Search for the share of Se replaced by S that brings the volume per atom of ZnCd3Se4 (Pmm2) to 25.41 Å³, within 0.20 Å³. The values are calculated with PBE in the unnamed code. Only the following settings are available: 0, 25, 50, 75 and 100 %.

First run: 100 %, giving 24.43 Å³. A value that is too low at an end setting leaves one direction open. The search takes that direction. 75 % gives 25.33 Å³. That meets the tolerance, and the search stops after two runs.